Using PBEsol in CP2K, we search for the strain along [100] under uniaxial stress at which the band gap of Sc2Ti2O7 (C2/m) equals 3.69 eV to within 0.01 eV. The calculations, however, can be carried out only at -0.75, 0, +0.75 and +1.5 %, so any answer has to come from among these settings.

The search opens with a run at 0 %, which gives 3.66 eV.

We are below the target and need a second point to see which way to go. At +0.75 % the calculation gives 3.69 eV.

Since this is within the tolerance of the target, the search ends at this point.